Finding the biaxial strain in the (001) plane that gives ZrHfO4 (P-4m2) the wanted minimum direct gap

The goal is a minimum direct gap of 4.38 eV for ZrHfO4 (P-4m2), within 0.02 eV. We change the biaxial strain in the (001) plane and calculate the minimum direct gap with PBEsol, using VASP. Only the settings -1.6, -0.8, 0, +0.8 and +1.6 % can be used for the runs.

We start at -1.6 %. The result is 4.43 eV. The first setting was at the edge of the range. Its result is too high. The remaining settings all lie on one side of it. Next comes -0.8 %, which gives 4.37 eV. This lies within the tolerance. The search took two runs. If we interpolate between the runs, we get exactly 4.38 eV at about -0.933 %.